### Finding the right biaxial strain in the (010) plane for a chosen density in TiWAs2 (Imm2)

We look for the biaxial strain in the (010) plane that gives TiWAs2 (Imm2) a density of 9.62 g/cm³, within 0.01 g/cm³. Each run is a PET-OMat-S calculation in UPET. Runs were possible at a fixed set of settings only. These were -1, -0.5, 0, +0.5 and +1 %.

At 0 %, the calculation gives 9.52 g/cm³. The search tries -0.5 % next and gets 9.57 g/cm³. The reason for this choice is simple. The value was too low, and stretching a crystal usually lowers its density. Fitting a straight line to the last two runs gives about -1.00 %. So the next run is at -1 %. It gives 9.62 g/cm³. The value is within the tolerance. No further runs are needed.

Here are all the runs from this search, in the order they were carried out.

| strain (%) | density (g/cm³) |
|---|---|
| 0 | 9.52 |
| -0.5 | 9.57 |
| -1 | 9.62 |